The aim is to find, among 12 crystals of two elements, one with a band gap of 7.92 eV, to within 0.30 eV. The band gap is calculated with G0W0@PBE in VASP, one candidate at a time. Structures come from an earlier relaxation with r2SCAN.

Each candidate's mean atomic mass is known in advance:

```
candidate     structure  mean atomic mass (u)
BaO           rock salt                    77
Al2O3               R3m                    20
Si3Sn               R3m                    51
CaS           rock salt                    36
Ca2Ge      antifluorite                    51
SiC2               P3m1                    17
SiGe              P-3m1                    50
LiF         zinc blende                    13
Si5Sn              P3m1                    43
OsSi              P2_13                   109
ZnTe        zinc blende                    96
NaCl          rock salt                    29
```

Earlier results for crystals of two elements show that those with a higher mean atomic mass mostly have a smaller band gap, which guides the choice.

First comes SiGe. Its band gap is 0.63 eV. As the value is below the target, LiF is chosen next for its lower mean atomic mass of 13 u. It yields 12.22 eV. A linear estimate from the last two results places the target near a mean atomic mass of 27 u. The closest remaining candidate is NaCl, at 29 u, which gives 8.06 eV. The search ends with this crystal, which meets the target after three runs.